## Which of the crystals of four elements has the wanted formation energy

A formation energy of -1.3220 eV/atom, within 0.0800 eV/atom, is sought among 10 crystals of four elements. The formation energy of each candidate is obtained separately from a MACE-MPA-0+D3(BJ) calculation in MACE.

What is known beforehand is the mean atomic mass of each candidate, as given below.

```
candidate	structure	mean atomic mass (u)
Al2HgSiO6	P-3m1	37.86
Rb2KNaS6	Cm	42.54
KLaSn2O6	Fm-3m	51.14
GaTlSeS	P3m1	96.28
CsRbAs2O4	Pmc2_1	54.03
Al2In2As3P	Pmm2	67.42
Y5Sc3In4N12	I-4m2	50.28
Y2SiGeO7	Cm	35.50
SnPbAsP	R3m	107.95
Zn2GePb2O8	C2/m	57.37
```

Earlier results for crystals of four elements point to a tendency for the formation energy to be higher when the mean atomic mass is higher, and the search makes use of this.

First to be calculated is CsRbAs2O4, which comes out at -1.6846 eV/atom. Since the result lies below the target, the next candidate should have a higher mean atomic mass. The crystal Al2In2As3P, with 67.42 u, gives -0.3076 eV/atom. Following a straight line through the last two results, the target should lie at a mean atomic mass of about 57.56 u. The nearest candidate still available is Zn2GePb2O8, with 57.37 u, and it gives -1.2972 eV/atom. The value is close enough to the target of -1.3220 eV/atom, so the search ends with this crystal.